Objective: find the pressure at which the lattice parameter c of Ba2ZrTiO6 (P4/mmm) reaches 8.16 Å within 0.01 Å. Each run is a PW91 calculation in VASP. Runs are available only at the following settings: 0, 2, 4, 6 and 8 GPa.

First run: setting 0 GPa, result 8.23 Å.

Because pressure usually shortens the lattice parameters, and the value obtained so far is too high, the search moves to 2 GPa. This run gives 8.19 Å.

A straight line through the two most recent results crosses the target at approximately 3.5 GPa. Calculated at 4 GPa: 8.16 Å.

This value lies within the tolerance around the target of 8.16 Å, so the search stops here.